### Identifying a crystal with a given shear modulus among crystals that contain barium

We sought to identify which of 9 crystals that contain barium has a shear modulus of 63 GPa, to within 2 GPa, by calculating the shear modulus of one candidate at a time with SevenNet-l3i5 in SevenNet.

Prior calculations have established the mean nearest-neighbour distance of all the candidates, and we summarise them as follows.

```json
[
  {"candidate": "Ba2ScZrO6 (Fm-3m)", "mean nearest-neighbour distance (Å)": 2.2918},
  {"candidate": "BaZr2PbO6 (Pmm2)", "mean nearest-neighbour distance (Å)": 2.2087},
  {"candidate": "BaAl2Ga2 (C2/m)", "mean nearest-neighbour distance (Å)": 2.8419},
  {"candidate": "Ba2Sr2P2O (I4/mmm)", "mean nearest-neighbour distance (Å)": 2.8232},
  {"candidate": "Ba2SrNb3O9 (P4/mmm)", "mean nearest-neighbour distance (Å)": 2.2291},
  {"candidate": "Ba2TiVO6 (P4/mmm)", "mean nearest-neighbour distance (Å)": 2.1665},
  {"candidate": "Ba2SrO3 (P-3m1)", "mean nearest-neighbour distance (Å)": 2.7199},
  {"candidate": "Ba2CoNiSe4 (P4mm)", "mean nearest-neighbour distance (Å)": 2.6361},
  {"candidate": "Ba2TaSnO6 (P4/mmm)", "mean nearest-neighbour distance (Å)": 2.2406}
]
```

The selection relied on a trend seen in earlier results for crystals that contain barium, in which a larger mean nearest-neighbour distance usually accompanies a lower shear modulus. Ba2SrNb3O9 was calculated first, with a shear modulus of 74 GPa. With the result above the target, the search moved to Ba2ScZrO6, whose mean nearest-neighbour distance is larger at 2.2918 Å, and obtained 64 GPa. This crystal thus satisfies the target of 63 GPa and concludes the search.